The task is to find the pressure at which KInP2S7 (C2) has a lattice parameter b of 10.1521 Å, within 0.0100 Å, using PET-OMat-S in UPET. Calculations are available only at 0, 0.5, 1 and 2 GPa.

A first run at 0 GPa yields 10.2319 Å. The value so far is too high. Since pressure usually shortens the lattice parameters, the next setting is 1 GPa, which gives 10.0741 Å. Through the last two results, a straight line meets the target at about 0.51 GPa, so the next run is at 0.5 GPa. It gives 10.1510 Å. That is close enough to 10.1521 Å. The search needed three runs in all.